# Search among crystals of space group P-4m2 for a given minimum direct gap

The question is which of 10 crystals of space group P-4m2 reaches a minimum direct gap of 2.47 eV, within 0.07 eV. Each candidate is calculated in turn, with MS2 in GPAW. The crystal structures were relaxed beforehand with PBEsol, a different method.

The table gives the known mean atomic mass of each candidate.

| candidate | mean atomic mass (u) |
|---|---|
| MgZnTe2 | 86.2 |
| ScNbO4 | 33.6 |
| NaLiHgTe2 | 97.1 |
| YAlN2 | 36.0 |
| Ga3InSb4 | 101.4 |
| YNbO4 | 41.0 |
| LaNbO4 | 49.3 |
| SnSiO4 | 35.1 |
| Ga3InB2P6 | 44.3 |
| GaAlAs2 | 61.6 |

Guide for the search: in earlier results for crystals of space group P-4m2, the minimum direct gap is mostly smaller where the mean atomic mass is higher.

First candidate: LaNbO4. Its minimum direct gap comes out at 2.34 eV. The result is too low. Next is a crystal with a lower mean atomic mass: Ga3InB2P6, with 44.3 u. It gives 0.82 eV. This step went away from the target, although the rule of thumb said otherwise. So the mean atomic mass does not explain everything. Ga3InB2P6 is set aside, and the search continues. Since the value falls short of the target, ScNbO4 is chosen next for its lower mean atomic mass of 33.6 u. Result: 2.51 eV. The result is within the tolerance. This crystal is the answer. The search took three runs.